# On the pressure needed for a given mean nearest-neighbour distance in Al2GaInN4 (P-42m)

To find the pressure that brings the mean nearest-neighbour distance of Al2GaInN4 (P-42m) to 1.9340 Å within 0.0010 Å, runs with MACE-MPA-0+D3(BJ) in MACE are made at several settings. Runs could be performed at 0, 2.5, 5 and 7.5 GPa and at no other settings.

The search begins at 0 GPa, which gives 1.9432 Å.

Here the value was too high, and pressure usually brings the atoms closer together. The next setting chosen on that basis was 2.5 GPa, giving 1.9343 Å. That result is within the tolerance, and no further runs were needed.